# Tuning the band gap of BaTi2PbO6 (Pmm2) by biaxial strain in the (010) plane

At which biaxial strain in the (010) plane does the band gap of BaTi2PbO6 (Pmm2) reach 1.984 eV, within 0.004 eV? Calculations with PBEsol in GPAW answer the question. Calculations are available only at -1.6, -0.8, 0, +0.8 and +1.6 %.

The first run, at 0 %, gives 1.974 eV.

The result lies below the target. Since one run cannot show the direction, a second one is made at -0.8 %. It yields 1.915 eV.

The last step led away from the target, so +0.8 %, on the opposite side, comes next. It gives 1.996 eV.

Since 0 % and +0.8 % are neighbouring settings whose results bracket the target of 1.984 eV, and neither is within the tolerance, no setting fits. The best available is 0 %, giving 1.974 eV. Joining the two results by a straight line suggests about +0.36 %.